Finding the biaxial strain in the (10-10) plane that gives Nb5N6 (P6_3/mcm) the mean nearest-neighbour distance I want

Which biaxial strain in the (10-10) plane brings the mean nearest-neighbour distance of Nb5N6 (P6_3/mcm) to 2.1474 Å, within 0.0010 Å, can be answered with PBE calculations in VASP, and that is what was done here. The calculations can only be done at -1.5, -1, -0.5 and 0 %, not at values in between.

The first run, at -1.5 %, gives 2.1325 Å. Because stretching a crystal usually moves its atoms apart, a result that is too low points toward -0.5 %. Running that setting gives 2.1480 Å. The result is within the tolerance, which ends the search after two runs.